At which biaxial strain in the (11-20) plane does the density of AlCu7 (R-3m) come to 8.067 g/cm³, within 0.010 g/cm³? This was determined from EAM calculations in LAMMPS 22 Jul 2025. The available settings are limited to -2.4, -1.6, -0.8 and 0 %.

The initial run was done at -2.4 % and yields 8.249 g/cm³. The value so far is too high. Since stretching a crystal usually lowers its density, the next run uses -0.8 %, which gives 8.111 g/cm³. A linear estimate from the last two runs puts the target at about -0.29 %. The closest setting available, 0 %, was used and gives 8.037 g/cm³. Between the adjacent settings -0.8 % and 0 %, the result passes through the target of 8.067 g/cm³, but both values miss it by more than the tolerance. The best available setting is therefore 0 %, with 8.037 g/cm³. A linear estimate puts the crossing at about -0.32 %.

Each of the runs discussed above is collected in the table that follows, ordered as they were run.

```
strain (%),density (g/cm³)
-2.4,8.249
-0.8,8.111
0,8.037
```